For PdPtSi2 (Pmn2_1), the question is what strain along [010] under uniaxial stress gives a transverse strain of −1.0 %, within 0.1 %. Runs at different settings were calculated in VASP with r2SCAN. Calculations can only be carried out at the following settings: -3, -1.5, +1.5 and +3 %.

The value at +1.5 %, the first setting tried, is −0.5 %.

The current result is too high. From physics it is known that a crystal that is stretched in one direction usually shrinks across it. Following this, the next run used +3 % and gave −0.9 %.

The result is within the tolerance, so the search is complete after two runs.